This example shows how to search for the biaxial strain in the (010) plane that brings the volume per atom of TiPO4 (Cmcm) to 10.51 Å³, within 0.01 Å³. Each run is a PET-OMAD-S calculation in UPET. Each calculation has to use one of the settings listed here: -1, -0.5, 0, +0.5 and +1 %.

We begin at 0 %, which gives 10.62 Å³. So far the value is too high. Since stretching a crystal usually gives it more volume, the next setting to try is −1 %, which gives 10.51 Å³. That meets the target: at −1 % the value is 10.51 Å³.